Which of 9 crystals of space group Cm has a maximum zone-centre phonon frequency without LO shift of 738.60 cm⁻¹, within 20.00 cm⁻¹? To answer this, PET-MAD-S 1.6 calculations are run in UPET on one candidate after another. Earlier calculations give the mean nearest-neighbour distance for each candidate, as shown in the following table.

```
candidate    mean nearest-neighbour distance (Å)
Ga4Sb3As2N3                               2.1580
Si10GeC                                   2.2082
HfSi3Ge2C2                                2.0649
Ge4As2IBr                                 2.7321
Ti2VMoN4                                  2.0614
VWSi3Ge                                   2.5719
Zn2Cd3Se2S3                               2.4444
ZrHfTi2N4                                 2.1562
Al2GaSb2P                                 2.4777
```

Earlier results for crystals of space group Cm indicate that a larger mean nearest-neighbour distance mostly goes together with a lower maximum zone-centre phonon frequency without LO shift. The choice of candidates was based on this. The first calculation is made for HfSi3Ge2C2 and gives 884.75 cm⁻¹. This is too high, so a crystal with a larger mean nearest-neighbour distance is tried next: Si10GeC, whose mean nearest-neighbour distance is 2.2082 Å. It gives 669.81 cm⁻¹. The last two results define a straight line that reaches the target at a mean nearest-neighbour distance of about 2.1623 Å. Of the candidates not yet calculated, Ga4Sb3As2N3 (2.1580 Å) is closest, and its result is 732.43 cm⁻¹. This crystal is therefore the one that was sought, found after three runs.